For ZnAlSbTe (R3m), I look for the strain along [1-100] under uniaxial stress at which the maximum zone-centre phonon frequency without LO shift comes to 317.35 cm⁻¹, within 0.40 cm⁻¹, using r2SCAN in the unnamed code. The available runs cover -2, -1, 0, +1 and +2 %, with nothing in between.

The first result, at +2 %, is 316.56 cm⁻¹.

A value below the target came from the very first run, which used an extreme setting. Only the settings on the opposite side are left, and +1 % is tried next, giving 318.43 cm⁻¹.

Although 317.35 cm⁻¹ falls between the results for the neighbouring settings +1 % and +2 %, neither of them comes within the tolerance, so the search ends without a match. Of the two, +2 % comes closest with 316.56 cm⁻¹, and interpolating linearly between them puts the target near +1.6 %.